The aim is to find, among 14 crystals that contain indium, one with a longitudinal speed of sound of 4.614 km/s, within 0.200 km/s. Candidates are calculated one by one with PBEsol in VASP.

Known mean atomic masses of the candidates:

```json
[
  {"candidate": "ScGaInN3 (Imm2)", "mean atomic mass (u)": 45.25},
  {"candidate": "Ga2InAs2P (Imm2)", "mean atomic mass (u)": 72.51},
  {"candidate": "In2BSb2As (I-4m2)", "mean atomic mass (u)": 93.15},
  {"candidate": "AlIn2P3 (P3m1)", "mean atomic mass (u)": 58.26},
  {"candidate": "In4CdP4Se (R3m)", "mean atomic mass (u)": 77.46},
  {"candidate": "YScIn2N4 (P4mm)", "mean atomic mass (u)": 52.44},
  {"candidate": "LiInTe2 (I-42d)", "mean atomic mass (u)": 94.24},
  {"candidate": "Al3InSb2As2 (Pmm2)", "mean atomic mass (u)": 73.64},
  {"candidate": "In3SbAsP (Imm2)", "mean atomic mass (u)": 95.35},
  {"candidate": "InCuPb2 (P4/mmm)", "mean atomic mass (u)": 148.19},
  {"candidate": "AlInO3 (Imma)", "mean atomic mass (u)": 37.96},
  {"candidate": "Al2InN3 (I-4m2)", "mean atomic mass (u)": 35.13},
  {"candidate": "InTe (Pnnm)", "mean atomic mass (u)": 121.21},
  {"candidate": "ScAlIn2O6 (P4/mmm)", "mean atomic mass (u)": 39.76}
]
```

Among crystals that contain indium, earlier results link a higher mean atomic mass to a lower longitudinal speed of sound in most cases. The search uses this.

For AlIn2P3, the first candidate, the longitudinal speed of sound comes out as 5.422 km/s. This is too high, so the next candidate has a higher mean atomic mass: Al3InSb2As2, at 73.64 u. It gives 4.683 km/s. That matches the target of 4.614 km/s, so this is the crystal sought. The search ends after two runs.